The goal was to identify which of 10 crystals of space group Pbcn has a shear modulus of 31.3 GPa to within 4.0 GPa. For this purpose, the shear modulus was calculated with PBEsol in the unnamed plane-wave code, one candidate after another. The candidates and their volume per atom, taken from earlier calculations, are summarised in the following table.

<table>
<tr><th>candidate</th><th>volume per atom (Å³)</th></tr>
<tr><td>MgF2</td><td>10.83</td></tr>
<tr><td>Y2S3</td><td>23.64</td></tr>
<tr><td>In2O3</td><td>12.34</td></tr>
<tr><td>NbAlO4</td><td>10.02</td></tr>
<tr><td>Y2O3</td><td>13.83</td></tr>
<tr><td>Al2O3</td><td>8.37</td></tr>
<tr><td>Sc2O3</td><td>11.13</td></tr>
<tr><td>SnO2</td><td>11.93</td></tr>
<tr><td>GeO2</td><td>9.23</td></tr>
<tr><td>TiO2</td><td>10.14</td></tr>
</table>

Earlier results for crystals of space group Pbcn show that those with a larger volume per atom mostly have a lower shear modulus, and this trend guided the choice among the candidates.

We began with Al2O3, for which the calculation yields 153.2 GPa.

As the value lies above the target, the search continued with Y2S3, which has a larger volume per atom of 23.64 Å³ and gives 25.3 GPa.

As the value lies below the target, the search continued with Y2O3, which has a smaller volume per atom of 13.83 Å³ and gives 69.6 GPa.

The search does not yield a crystal with the desired properties. On the basis of the results already in hand and the rule that directed the choice of candidates, such a crystal would have a volume per atom from 13.83 Å³ to 23.64 Å³, but none of the untried candidates lies in this range. The nearest approach to it came from Y2S3, with 25.3 GPa.